Here I looked for the biaxial strain in the (100) plane that gives BaCl2 (Pnma) a volume per atom of 28.44 Å³, allowing a deviation of 0.03 Å³. All runs used PBEsol in Quantum ESPRESSO. Keep in mind that we can only run the calculations at -0.75, 0, +0.75 and +1.5 %, so the answer has to be one of those settings.

I started at +1.5 %, which gives 28.88 Å³.

The current result is too high, and stretching a crystal usually gives it more volume. Putting those two together, the next setting to try was 0 %. It gave 28.44 Å³.

That is within the tolerance, so the search stops here.